# The band gap of ZrHf2S6 (single layer) as a function of share of S replaced by Se

For ZrHf2S6 (single layer) I wanted the share of S replaced by Se at which the band gap reaches 0.428 eV, within 0.010 eV. I searched for it with PBEsol calculations in Quantum ESPRESSO. Runs can be done at 0, 16.7, 58.3, 91.7 and 100 % and at no other setting.

The first run, at 100 %, gave 0.402 eV.

The first run, made at the limit of the available settings, produced a value that was too low. All remaining candidates therefore lay on one side of it, and of these I took 58.3 %, which gave 0.630 eV.

The last two runs put the target at about 95.2 % on a straight line. At 91.7 %, the nearest available setting, I got 0.431 eV.

Since this lies within the tolerance, no further runs were needed. The search took three runs in total.

For reference, here are all of these runs in the order they were carried out.

```
share replaced (%)	band gap (eV)
100	0.402
58.3	0.630
91.7	0.431
```